### Which biaxial strain in the (001) plane brings PbTiO3 (P4mm) to the desired minimum direct gap

The question was at which biaxial strain in the (001) plane the minimum direct gap of PbTiO3 (P4mm) comes to 2.5 eV, within 0.1 eV. I answered it by calculations with LDA in FLEUR. The calculations used crystal structures that had previously been relaxed with PBEsol. Please keep in mind that the runs are restricted to -1, 0, +1 and +2 %.

The starting point was 0 %, where the result was 2.2 eV. The result is too low, but a single run cannot indicate the direction. A second run at +2 % gave 1.8 eV.

A linear estimate from the last two runs places the target at about −1.5 %. I ran the nearest available setting, −1 %, and obtained 2.5 eV. As this is within the tolerance, no further runs were needed. The search took three runs in total.